The aim here is to find at which biaxial strain in the (11-20) plane the density of Si3N4 (P6_3/m) comes to 3.214 g/cm³, within 0.005 g/cm³. I answer this with PBEsol calculations in the unnamed code. Calculations can be carried out only at the following settings: -0.8, 0, +0.8 and +1.6 %.

My first run used 0 % and gave a value of 3.179 g/cm³.

The value obtained so far was too low. Since stretching a crystal usually lowers its density, I chose −0.8 % as the next setting, which gave 3.212 g/cm³. The result agrees with the target within the tolerance, and the search was complete after two runs.